Searching among sheets that contain nitrogen for a given energy above the bulk

Among 9 sheets that contain nitrogen, one with an energy above the bulk of 0.248 J/m², within 0.010 J/m², is sought. Candidates are calculated one at a time with r2SCAN+D3(BJ) in VASP. For each candidate, the layer spacing is known from earlier calculations:

| candidate | form | layer spacing (Å) |
|---|---|---|
| ZrBrN | 3 layers | 8.722 |
| ZrHf2TiBr4N4 | 2 layers | 8.610 |
| AgNO2 | 2 layers | 3.503 |
| W2N3 | 2 layers | 7.716 |
| B4PN3 | 2 layers | 3.587 |
| SnH4N2F2 | 2 layers | 4.843 |
| ZrNCl | 2 layers | 9.221 |
| ZrIN | 2 layers | 9.508 |
| B2AsN | 2 layers | 4.522 |

Earlier results for sheets that contain nitrogen show that those with a larger layer spacing mostly have lower values of energy above the bulk. This guides the choice.

First comes ZrNCl, which gives 0.278 J/m².

This is more than the target, which points toward a larger layer spacing. ZrIN, with 9.508 Å, gives 0.248 J/m².

Being close enough to 0.248 J/m², this crystal ends the search.